We look for the thickness of a film with (11-20) faces that brings the electron affinity of RbSbF6 (R-3) to 3.95 eV, to within 0.03 eV, calculating with r2SCAN in the unnamed plane-wave code. Only the settings 3.9, 7.7, 11.6 and 15.5 Å were available for the calculations.

The first run, at 11.6 Å, gives 3.87 eV.

The result falls short of the target, and one run gives no direction, so the next run is at 3.9 Å. It gives 3.31 eV.

The last change took us further from the target, so 15.5 Å, on the other side, comes next. It gives 3.96 eV.

Since the result now agrees with the target within the tolerance, no further runs are needed.

To keep track of them, the runs are listed here in the same order in which they were done.

\begin{tabular}{lr}
\hline
thickness (Å) & electron affinity (eV) \\
\hline
11.6 & 3.87 \\
3.9 & 3.31 \\
15.5 & 3.96 \\
\hline
\end{tabular}